This section seeks the strain along [0001] under uniaxial stress at which TiTa4NbC6 (P3m1) attains a mean nearest-neighbour distance of 2.215 Å, to within 0.001 Å, using PBEsol as implemented in VASP. Calculations are available only at 0, +0.8, +1.6 and +2.4 %, so the answer can be given only in terms of these settings.

At 0 %, the initial run produces 2.206 Å. It is established that stretching a crystal usually moves its atoms apart. As the value found up to this point is too low, the search continued at +0.8 %, where the calculation gave 2.209 Å. A straight line through the last two runs reaches the target at about +2.40 %. The nearest available setting is +2.4 %, which gives 2.215 Å. With this value inside the tolerance, the search is complete, having taken three runs in total.